Finding the share of Al replaced by Au that gives HfAl2 (cubic Laves) a chosen lattice parameter a

Calculations with r2SCAN in VASP 6.6.1 are used to find out at which share of Al replaced by Au the lattice parameter a of HfAl2 (cubic Laves) equals 7.4274 Å, within 0.0008 Å. Only the following settings are available for runs: 0, 3.12, 6.25 and 25 %.

Starting at 0 %, we find 7.4248 Å. An initial calculation at the limit of the range gave a value below the target. Only settings in one direction are therefore left, and 6.25 % follows with 7.4278 Å. That is within the tolerance, and the search is complete. For the exact value of 7.4274 Å, interpolation between the runs gives a setting of about 5.42 %.